The aim is to find, among 14 crystals of three elements, one with an effective hole mass of 0.215 mₑ, within 0.050 mₑ. Candidates are calculated one by one with r2SCAN in VASP 6.6.1. Earlier calculations give the band gap of each candidate:

| candidate | band gap (eV) |
|---|---|
| Rb3AuGe4 (Pmmn) | 1.067 |
| GeNi2O4 (spinel) | 2.157 |
| In5B2N7 (R3m) | 0.367 |
| K3TeF (Pm-3m) | 3.122 |
| Sc3Ga5N8 (I-4m2) | 2.494 |
| Zn3CdO4 (R3m) | 0.502 |
| Al3InP4 (P-4m2) | 1.868 |
| LiAg7O4 (R-3m) | 0.670 |
| CdSnSe2 (R3m) | 0.963 |
| SrCaO2 (P-3m1) | 3.776 |
| Na3AsSe4 (I-43m) | 0.923 |
| Li4HgP2 (R-3m) | 0.811 |
| Al2TeSe4 (I4/m) | 1.706 |
| ZrCoBi (half-Heusler) | 1.134 |

Earlier results for crystals of three elements suggest that a larger band gap usually comes with a larger effective hole mass. The search uses this.

For Al3InP4, the first candidate, the effective hole mass comes out as 0.342 mₑ. Too high. Next comes Al2TeSe4, with a smaller band gap of 1.706 eV. Result: 0.951 mₑ. Contrary to the guide, Al2TeSe4 moves the result away from the target. Other factors besides the band gap matter here. The search continues. Since the value is too high, In5B2N7 is tried next for its smaller band gap of 0.367 eV. It gives 0.195 mₑ. That matches 0.215 mₑ within the tolerance. The search stops after three runs.